Finding the share of Ga replaced by In at which ScAl2Ga3N6 (Cm) reaches a given volume per atom

At which share of Ga replaced by In does the volume per atom of ScAl2Ga3N6 (Cm) come to 13.6 Å³, to within 0.1 Å³? We answer this question with r2SCAN calculations in VASP. Only the settings 0, 33.3, 66.7 and 100 % may be used for runs. Intermediate values are not accessible.

At 33.3 %, the initial run gives 12.2 Å³. The value falls short of the target, but one run does not tell us which way to proceed. We therefore try 66.7 %, which gives 12.9 Å³. The last step went in the right direction but not far enough, so we go further, to 100 %. This gives 13.6 Å³. This lies within the tolerance of the target, and the search ends here after three runs.